Al5GaAs2P4 (Cm) and the share of P replaced by C needed for a target maximum gap near the Fermi level

At which share of P replaced by C does the maximum gap near the Fermi level of Al5GaAs2P4 (Cm) reach 0.698 eV, within 0.040 eV? Calculations with PBEsol in VASP 6.6.1 answer this. Only the settings 0, 8.33, 12.5 and 25 % are available for calculation.

The search opens at 0 % with a result of 1.468 eV. No setting lies past the first one, and that first run gives a value that is too high. The search therefore turns to the remaining side and tries 12.5 %, which produces 1.257 eV. We continue in the same direction to 25 % and obtain 0.678 eV. That meets the target of 0.698 eV within the tolerance, so no further runs are needed. Between the runs, an interpolation puts the exact target of 0.698 eV at about 24.57 %.

The table below lists every run described above, in the order we carried them out.

| share replaced (%) | max. gap near the Fermi level (eV) |
|---|---|
| 0 | 1.468 |
| 12.5 | 1.257 |
| 25 | 0.678 |